**Screening crystals that contain scandium for a chosen mean nearest-neighbour distance**

The question was which of 13 crystals that contain scandium came to a mean nearest-neighbour distance of 2.38 Å, within 0.02 Å. Candidates were calculated one after the other with r2SCAN+D3(BJ) in the unnamed plane-wave code.

Listed below is the mean atomic mass of each candidate, known in advance.

| candidate | structure | mean atomic mass (u) |
|---|---|---|
| YScAlN3 | P3m1 | 33.8 |
| ScInSe3 | P3m1 | 79.3 |
| ScNbS4 | I-4 | 44.4 |
| ScSiS3 | P-31m | 33.8 |
| CuScO2 | R-3m | 35.1 |
| ScC | rock salt | 28.5 |
| Sc2TeSe | P3m1 | 74.1 |
| Y3Sc4GaN8 | Pmmm | 39.3 |
| Sc4AlGaN6 | C2/m | 30.0 |
| Sc4GaN5 | R-3m | 32.0 |
| ScZn3InO6 | R3m | 41.1 |
| ScSiSe3 | R-3 | 62.0 |
| Sc4In3N7 | C2/m | 44.5 |

Guide for the choice: in earlier results for crystals that contain scandium, those with a higher mean atomic mass mostly also had a larger mean nearest-neighbour distance.

First candidate: Sc4AlGaN6. Its mean nearest-neighbour distance came out as 2.13 Å. To bring the value up toward the target, a higher mean atomic mass was tried: Sc4In3N7, at 44.5 u, which gave 2.24 Å. A straight line through the last two results put the target at a mean atomic mass of about 63.0 u. Of those left, ScSiSe3 came nearest (62.0 u) and gave 2.37 Å. Its result lay within the tolerance, so this was the crystal looked for. The search ended after three runs.